**Finding the right biaxial strain in the (001) plane for a chosen band gap in Al2In5N7 (C2)**

At which biaxial strain in the (001) plane does the band gap of Al2In5N7 (C2) reach 0.568 eV, within 0.002 eV? Calculations with PBEsol in VASP can answer this. Runs were possible at a fixed set of settings only. These were -1.6, -0.8, 0, +0.8 and +1.6 %.

A first calculation at -1.6 % gives 0.572 eV. The first run sat at one end of the range of settings, and its value was too high. That leaves only settings on one side. The next run uses -0.8 %. It gives 0.567 eV. The value is within the tolerance. No further runs are needed.